# Looking among point defects in crystals that contain phosphorus for one with the wanted change in volume per atom

The task is to pick out, from 12 point defects in crystals that contain phosphorus, a crystal whose change in volume per atom is -2.64 % within 0.10 %. Each candidate is calculated in turn with PET-MAD-S 1.6+D3(BJ), using UPET.

For reference, these are the distances to the site's neighbours of the candidates, known from earlier calculations:

```
candidate     crystal structure                                                                defect  mean distance to neighbours (Å)
Al5As3P2                    R3m                                            Sn-doped, cell of 30 atoms                            2.572
AlInAsP                     R3m  Zn-doped, −1.5% biaxial strain in the (0001) plane, cell of 28 atoms                            2.376
Ga2In2AsP3                 Pmm2                                                              8.33% Ge                            2.483
NbP2                       C2/m                                            Ti-doped, cell of 36 atoms                            2.579
Ga4AsP3                    Amm2                                            Zn-doped, cell of 32 atoms                            2.346
Au2P3                      C2/m                                                              8.33% As                            2.353
Al5As2P3                  I-4m2                                            Zn-doped, cell of 50 atoms                            2.416
Ga2In3P5                    R3m                                            Pb-doped, cell of 30 atoms                            2.600
AlGa4As2P3                 Imm2                                                              12.5% Ge                            2.383
AlGaIn2P4                    Cm                         25% Si, −2% biaxial strain in the (001) plane                            2.304
AlGaIn2As2P2                 Cm                                            Pb-doped, cell of 32 atoms                            2.632
Cu3PSe4                  Pmn2_1                                            Ag-doped, cell of 32 atoms                            2.606
```

The choice was guided by earlier results for point defects in crystals that contain phosphorus, where those with a larger distance to the site's neighbours mostly had a larger change in volume per atom.

1. Starting with Sn-doped Al5As3P2, the result was 1.83 %.
2. The value is too high, so the next choice was AlGaIn2P4 with 25% Si, whose distance to the site's neighbours is smaller at 2.304 Å. It came out at -2.58 %.

That matches the target of -2.64 % within the tolerance, so this is the crystal I was looking for. It took two runs to find it.